### Selecting from nitrogen-doped crystals by maximum gap near the Fermi level

Among 16 nitrogen-doped crystals, the aim is a maximum gap near the Fermi level of 2.62 eV within 0.10 eV. Candidates are calculated one after another with r2SCAN in VASP 6.6.1. The table below lists the change in volume per atom of each candidate, taken from earlier calculations.

```
candidate,crystal structure,defect,change in volume (%)
GaAlP2,R3m,"N-doped, cell of 28 atoms",-4.50
TiSi2GeO8,Immm,"N-doped, cell of 36 atoms",0.70
SiO2,P4_2/mnm,"N-doped, cell of 24 atoms",0.91
BaSrO2,P-6m2,"N-doped, cell of 36 atoms",0.76
ZrO2,P4_2/nmc,"N-doped, cell of 24 atoms",0.77
Ag2O,Pn-3m,"N-doped, cell of 24 atoms",-0.94
PtS,P4_2/mmc,"N-doped, cell of 32 atoms",-2.46
ScAl2GaO6,Imm2,"N-doped, cell of 40 atoms",0.91
Al2CO,P-6m2,"N-doped, cell of 32 atoms",0.23
Li3AsO4,Pmn2_1,"N-doped, cell of 32 atoms",0.83
NaLaZr2O6,Imm2,"N-doped, cell of 30 atoms",0.76
HfGeO4,I4_1/a,"N-doped, cell of 24 atoms",0.90
ZrTiPb2O6,I4mm,"N-doped, cell of 30 atoms",0.32
HfSiC2,P3m1,"N-doped, cell of 32 atoms",-0.78
AlInO3,P6_3/mmc,"N-doped, cell of 30 atoms",0.62
Al2O3,R-3,"N-doped, cell of 40 atoms",0.68
```

Guiding the choice is a trend seen in earlier results for nitrogen-doped crystals: a larger change in volume per atom mostly goes with a larger maximum gap near the Fermi level.

1. The first candidate is N-doped TiSi2GeO8, with a maximum gap near the Fermi level of 1.75 eV.
2. With the value below the target, N-doped SiO2 is tried next for its larger change in volume per atom of 0.91 %. The result is 4.47 eV.
3. Since the result is too high, the next candidate has a smaller change in volume per atom. N-doped BaSrO2, with 0.76 %, gives 1.36 eV.
4. Since the result is too low, the next candidate has a larger change in volume per atom. N-doped HfGeO4, with 0.90 %, gives 2.57 eV.

The target of 2.62 eV is met within the tolerance by this crystal, and no further candidates are needed.